Here it is shown how one of 11 crystals that contain niobium can be found with a minimum direct gap within 0.07 eV of 3.87 eV. Each calculation is made with PBEsol in SIESTA 5.4.2 and covers a single candidate. The structures were not relaxed in these calculations. They had already been relaxed with LDA. Before the search is started, the mean atomic mass is known for every candidate, as shown below.

| candidate | structure | mean atomic mass (u) |
|---|---|---|
| LiNbO3 | R-3 | 29.6 |
| TaNbO5 | Pmn2_1 | 50.6 |
| LuNbO4 | P-4m2 | 55.3 |
| LiNbO3 | R-3c | 29.6 |
| LiNbO3 | R3c | 29.6 |
| LiNbO3 | C2/m | 29.6 |
| ScNbO4 | P-4m2 | 33.6 |
| TaNbB2O8 | I-4m2 | 35.3 |
| NaNbO3 | R3c | 32.8 |
| NbAlO4 | P-4m2 | 30.6 |
| LaNbO4 | P-4m2 | 49.3 |

The choice of candidates can be guided by earlier results for crystals that contain niobium. In those, the minimum direct gap was mostly smaller when the mean atomic mass was higher.

The search is started with NaNbO3. Its minimum direct gap comes out as 2.61 eV. A lower mean atomic mass should bring the value up, so LiNbO3 (R-3) is chosen, with 29.6 u. Its result is 3.91 eV. This result lies within the tolerance, and the search among the crystals is stopped here after two runs.